The question was at which share of In replaced by Ga the mean nearest-neighbour distance of AlIn4As3P2 (Cm) came to 2.388 Å, within 0.006 Å. This was answered by r2SCAN calculations in VASP. Settings available for the runs: 0, 25, 50, 75 and 100 %. Nothing in between could be run.

The series began at 0 %, with a result of 2.520 Å. The result of the first run, made at an end of the range of settings, was too high. That left only the settings on one side. 50 % was tried next and gave 2.442 Å.

A straight line through the last two runs reached the target at about 85 %. The nearest available setting was 75 %, which gave 2.413 Å. From a straight line through the last two points, the target lay at about 97 %. At 100 %, the nearest available setting, the result was 2.392 Å. The search ended here, since the result was inside the tolerance. Total: four runs.